# A target entropy at 298 K and where to find it among crystals of two elements

Among 14 crystals of two elements, one is sought whose entropy at 298 K is 56 J/(K·mol of atoms) within 1 J/(K·mol of atoms). Calculations with PET-OMAD-S in UPET are run on one candidate after another. Already known for all candidates is the mean atomic mass, listed below.

```json
[
  {"candidate": "RuSi", "structure": "CsCl type", "mean atomic mass (u)": 64.58},
  {"candidate": "TaNb3", "structure": "Fm-3m", "mean atomic mass (u)": 114.92},
  {"candidate": "Si3Ge", "structure": "R3m", "mean atomic mass (u)": 39.22},
  {"candidate": "TaMo3", "structure": "Fm-3m", "mean atomic mass (u)": 117.20},
  {"candidate": "Ta2Si", "structure": "I4/mcm", "mean atomic mass (u)": 129.99},
  {"candidate": "Rb2Te", "structure": "antifluorite", "mean atomic mass (u)": 99.51},
  {"candidate": "OsSi", "structure": "CsCl type", "mean atomic mass (u)": 109.16},
  {"candidate": "Nb3Mo", "structure": "Fm-3m", "mean atomic mass (u)": 93.67},
  {"candidate": "Al2Au", "structure": "antifluorite", "mean atomic mass (u)": 83.64},
  {"candidate": "MgS", "structure": "P6_3mc", "mean atomic mass (u)": 28.18},
  {"candidate": "ZrZn", "structure": "CsCl type", "mean atomic mass (u)": 78.30},
  {"candidate": "HfRh3", "structure": "Cu3Au type", "mean atomic mass (u)": 121.81},
  {"candidate": "ScB2", "structure": "P6/mmm", "mean atomic mass (u)": 22.19},
  {"candidate": "Au2Bi", "structure": "cubic Laves", "mean atomic mass (u)": 200.97}
]
```

Among crystals of two elements, a higher mean atomic mass has mostly gone with a higher entropy at 298 K in earlier results. That guides the choice here.

Candidate one is Ta2Si, which gives 31 J/(K·mol of atoms). The last result sits below the target. Next comes Au2Bi, with its higher mean atomic mass of 200.97 u, and it gives 56 J/(K·mol of atoms). Found it after two runs. The search ends.